The question addressed here is which biaxial strain in the (001) plane brings the strain normal to the plane of CuSn3O4 (P4mm) to -1.751 %, to within 0.200 %, and it is answered by a series of r2SCAN+D3(BJ) calculations with VASP. The setup permits computations at -1.6, -0.8, +0.8 and +1.6 %, and no further settings are included in the series.

The search opens with a run at -1.6 %, which gives 1.473 %.

As the current result is too high and a crystal that is stretched in a plane usually gets thinner across it, the search continues on the side this indicates, with -0.8 %. That run gives 0.782 %.

A linear estimate based on the two latest runs puts the target near +2.13 %. Running at +1.6 %, the nearest available setting, we obtain -1.654 %.

The target of -1.751 % is thus met within the tolerance, which concludes the search.